## Search over biaxial strain in the (111) plane for a target in-plane stress of AlAs (zinc blende)

Which biaxial strain in the (111) plane gives AlAs (zinc blende) an in-plane stress of -0.846 GPa, within 0.200 GPa? Runs with r2SCAN in VASP settle it. No setting other than -1, -0.5, +0.5 and +1 % can be run.

Starting point: -1 %, giving -1.797 GPa. The value so far is too low. Since more stretching needs more tensile stress, the next setting is -0.5 %, which gives -0.886 GPa. That meets the target -0.846 GPa within the tolerance. Search complete after two runs.